Suppose we want a crystal with an elastic constant C44 of 46.90 GPa, give or take 4.00 GPa, among 12 crystals of space group P-6m2. We calculate the elastic constant C44 of the candidates one by one with PET-OMAD-S, using UPET 0.3.1.

We begin with what earlier calculations tell us: the volume per atom of every candidate, shown in the table below.

| candidate | volume per atom (Å³) |
|---|---|
| Al5Hg | 17.53 |
| Mg2BrCl3 | 26.42 |
| NiIrRu2 | 12.92 |
| Sc2Zn2P2C | 16.55 |
| HfTaC2 | 11.50 |
| Hf2Be2AlSb | 16.12 |
| ZrTaCu2 | 15.85 |
| NiRh3 | 12.81 |
| Ti6InPb | 17.70 |
| TaNb4C5 | 11.33 |
| CdPt2Sn | 19.89 |
| CuRu3 | 13.03 |

Among crystals of space group P-6m2, earlier results show that the elastic constant C44 is mostly lower when the volume per atom is larger. This guided which candidate we tried.

The calculation for TaNb4C5, the first candidate, gives 72.60 GPa. Since we are above the target, we look for a larger volume per atom. For CuRu3 it is 13.03 Å³, and the result is 103.23 GPa. The result for CuRu3 moved away from the target, against the rule of thumb. So the volume per atom is not all that counts, and we continue the search. We need to bring the value down, so the next crystal should have a larger volume per atom. We pick Ti6InPb (17.70 Å³) and get 12.26 GPa. Drawing a straight line through the last two results, we expect the target near a volume per atom of 15.92 Å³. The closest remaining candidate is ZrTaCu2 (15.85 Å³), which yields 46.96 GPa. With this result the crystal meets the requirement, and the search stops.